At which share of In replaced by Sc does the Poisson's ratio of InCuO2 (R-3m) come to 0.351, within 0.002? Calculations with HSE06 in the unnamed code answer this. No values are stored for settings other than 0, 33.3, 66.7 and 100 %.

The search opens with a run at 0 %, which gives 0.365.

A first run at the edge of the range gave a value that was too high. Because settings remain on one side only, 66.7 % is tried next. It gives 0.357.

The last step went the right way but not far enough, so the next run goes further, to 100 %. It gives 0.346.

No setting meets the tolerance. The target of 0.351 lies between the results for 66.7 % and 100 %, which are neighbouring settings, but neither is close enough. The closer one is 100 %, with 0.346. A straight line between the two results reaches the target at about 85 %.